**Search over biaxial strain in the (0001) plane for a target volume per atom of BaAlSiH (P3m1)**

The target was a volume per atom of 20.861 Å³, within 0.030 Å³, for BaAlSiH (P3m1), to be reached by choosing the biaxial strain in the (0001) plane. The calculations were done with PBE in SIESTA 5.4.2. No runs were possible at settings other than -2.4, -1.6, -0.8 and 0 %.

The search began at 0 %, which gave 21.308 Å³.

The value so far was too high. Since stretching a crystal usually gives it more volume, the next run used -1.6 %, which gave 20.866 Å³. Since this lay within the tolerance, the search was complete.